The target was an ionisation energy of 4.05 eV, within 0.03 eV, for LiBC (P6_3/mmc), to be reached by choosing the thickness of a film with (11-20) faces. The calculations were done with PBEsol in CP2K. The crystal structures had been relaxed with r2SCAN before these calculations. No runs were possible at settings other than 4.1, 5.5, 6.9 and 8.2 Å.

The starting point was 8.2 Å, where the value came out as 4.68 eV. Starting from an extreme setting gave a value that was too high. With every remaining setting on one side, 6.9 Å was tried next, and the result was 4.63 eV. The direction was right, but the target was not yet reached, so 5.5 Å came next and gave 4.30 eV. This moved toward the target without reaching it, so the search continued in the same direction to 4.1 Å, which gave 4.05 eV. That value was close enough to 4.05 eV, and the search stopped there, having taken four runs.

The table below gives the full list of runs described above, ordered as they were made.

| thickness (Å) | ionisation energy (eV) |
|---|---|
| 8.2 | 4.68 |
| 6.9 | 4.63 |
| 5.5 | 4.30 |
| 4.1 | 4.05 |